# Locating the pressure at which LiCl (rock salt) reaches a target lattice parameter a

The question is which pressure brings the lattice parameter a of LiCl (rock salt) to 4.969 Å, within 0.010 Å. Calculations with PET-OMAD-S in UPET answer it. The available settings are limited to 0, 2.5, 5 and 7.5 GPa.

Run 1 at 5 GPa yields 4.879 Å. Pressure usually shortens the lattice parameters. With the value too low, the next run uses 2.5 GPa and gives 4.965 Å. The target was 4.969 Å. This result is within tolerance, and the search stops here.